**Which of the crystals that contain sulfur has the wanted band gap?**

Our aim was to find a candidate among 14 crystals that contain sulfur with a band gap within 0.2 eV of 2.2 eV. The calculations were done one crystal at a time in VASP 6.6.1 with G0W0@PBEsol. The structures we used were relaxed beforehand with a different method, PBEsol.

We already have the mean atomic mass for all candidates. It is given in the following table.

```
candidate      structure  mean atomic mass (u)
Li2S        antifluorite                    15
GaBSO2              Ima2                    29
LiS             P6_3/mmc                    20
Li2LaBiS4           C2/m                    61
Ga2SeS2               Cc                    57
KBiS2               R-3m                    78
Tl3AsSe2S             Cm                   125
HgS               P3_121                   116
MgCd3Se2S2          P3m1                    73
RuS2                Pa-3                    55
ScTlS2          P6_3/mmc                    78
MgS               P6_3mc                    28
PbS            rock salt                   120
SrLi2SnS4          I-42m                    44
```

To pick candidates, we used a trend from earlier results for crystals that contain sulfur. There, a higher mean atomic mass mostly comes with a smaller band gap.

The first candidate is MgS, and its band gap comes out as 5.0 eV. This is too high, so next we tried a crystal with a higher mean atomic mass: HgS, whose mean atomic mass is 116 u. It gives 1.7 eV. The value is below the target, so we picked KBiS2, which has a lower mean atomic mass (78 u). Its result is 2.2 eV. The result for KBiS2, 2.2 eV, is within the tolerance, so KBiS2 is our answer. The search took three runs.